The question is which of 10 crystals of space group P6/mmm has a formation energy of −0.878 eV/atom, within 0.030 eV/atom. We calculate the formation energy with revTPSS in VASP 6.6.1, one candidate at a time.

From earlier calculations, we already know the mean nearest-neighbour distance of each candidate:

| candidate | mean nearest-neighbour distance (Å) |
|---|---|
| LaRu3Si2 | 2.557 |
| LaIr5 | 2.711 |
| LaIr3Si2 | 2.575 |
| LaZn3Si2 | 2.646 |
| CdBi2 | 3.223 |
| ScGa2 | 2.623 |
| LaPd5 | 2.738 |
| ScAl2 | 2.721 |
| LaCu5 | 2.573 |
| ScB2 | 2.047 |

The choice is guided by earlier results for crystals of space group P6/mmm, in which a larger mean nearest-neighbour distance mostly came with a higher formation energy.

For the first run we take LaIr5 and get −0.193 eV/atom. The value is above the target, so we move to ScB2, with its smaller mean nearest-neighbour distance of 2.047 Å. It gives −0.894 eV/atom. That meets the target of −0.878 eV/atom within the tolerance, so this crystal is the answer. The search took two runs.